**Tuning the strain normal to the plane of KTiTeO (Pmm2) by biaxial strain in the (010) plane**

At what biaxial strain in the (010) plane does the strain normal to the plane of KTiTeO (Pmm2) reach -2.0 %, within 0.2 %? Calculations with PBE in VASP were used to find out. Calculations are available only at the following settings: -2, -1, +1 and +2 %.

The search begins at -1 %, which gives 0.9 %. The value so far is too high. Since a crystal that is stretched in a plane usually gets thinner across it, the next setting to try is +1 %, which gives -1.0 %. A straight line through the last two runs reaches the target at about +2.1 %. The nearest available setting is +2 %, which gives -2.0 %. This is within the tolerance of the target, so the search stops here after three runs.

The table below lists every run described above, in the order in which they were made.

| strain (%) | normal strain (%) |
|---|---|
| -1 | 0.9 |
| 1 | -1.0 |
| 2 | -2.0 |